The question is at which biaxial strain in the (001) plane the volume per atom of NaSr2LaTi4O12 (P-42m) reaches 11.91 Å³, to within 0.03 Å³. Calculations with VASP at the PBE level are used to answer it. Calculations are, however, available only at -1.6, -0.8, 0, +0.8 and +1.6 %, so the answer must be drawn from these settings alone.

The calculation at 0 % returns 12.02 Å³. Because stretching a crystal usually gives it more volume, a value that is too high indicates which side of the range to explore. The next run, at −1.6 %, yields 11.78 Å³. On a linear estimate, the target should be met at approximately −0.73 %. The closest setting on offer is −0.8 %, and there the result is 11.90 Å³. This agrees with the target of 11.91 Å³ to within the tolerance, and the search ends after three runs.